## Search among crystals that contain zinc for a target elastic constant C11

Among 9 crystals that contain zinc, one with an elastic constant C11 of 130.7 GPa is sought. The tolerance is 3.0 GPa. Calculations use PBE+D3 in CP2K and cover one candidate per run. For each candidate, the volume per atom was calculated earlier. The table below collects these values.

| candidate | structure | volume per atom (Å³) |
|---|---|---|
| ZnO | wurtzite | 12.313 |
| ZnSnBr6 | R3 | 29.928 |
| ZnHg2Te3 | I-4m2 | 33.221 |
| Cs2CaZnBr6 | Fm-3m | 34.039 |
| ZnCdSe2 | P3m1 | 25.815 |
| Sr2Zn4InTl | R-3m | 23.282 |
| Mg3ZnSe4 | Pm-3m | 20.480 |
| CdZnS2 | P3m1 | 22.459 |
| ZnCdTe2 | P3m1 | 31.985 |

For crystals that contain zinc, earlier results link the volume per atom to the elastic constant C11. A larger volume per atom mostly means a lower elastic constant C11. Candidates are chosen accordingly. Run 1: ZnCdSe2. Result: 79.6 GPa. The result falls short. The search moves to a smaller volume per atom. The candidate is Mg3ZnSe4, at 20.480 Å³. The result is 129.4 GPa. This is the crystal looked for. The search concludes.